Among 8 crystals of four elements, one with a Young's modulus of 146.92 GPa, within 4.00 GPa, was sought. Each candidate was calculated in turn with MACE-MPA-0+D3(BJ) in MACE.

For each candidate, the volume per atom from earlier calculations is given here.

| candidate | structure | volume per atom (Å³) |
|---|---|---|
| LaGaIn2O6 | R3 | 12.824 |
| WMoTeSe3 | P2/m | 21.703 |
| InSiCN | P3m1 | 12.469 |
| TaNb3N4O4 | Cm | 13.859 |
| LaTaPb2O6 | R-3 | 15.616 |
| Ca2TiSnO6 | Fm-3m | 12.355 |
| ZnAl4CdO8 | F-43m | 10.066 |
| Ba2YTaO6 | P4/mmm | 15.367 |

Candidates were chosen using a trend seen in earlier results for crystals of four elements, where a larger volume per atom mostly came with a lower Young's modulus.

1. WMoTeSe3 was taken as the first candidate. Its Young's modulus was 80.18 GPa.
2. The result was below the target, and the next candidate was chosen with a smaller volume per atom. This was LaTaPb2O6 (15.616 Å³), which gave 97.03 GPa.
3. Being too low, this pointed to a crystal with a smaller volume per atom. The choice was Ca2TiSnO6, with 12.355 Å³, and it gave 161.89 GPa.
4. A straight line through the last two results put the target at a volume per atom of about 13.108 Å³. Of the crystals left, LaGaIn2O6 came nearest (12.824 Å³), and it gave 143.70 GPa.

The search ended here, since this crystal was the one being looked for.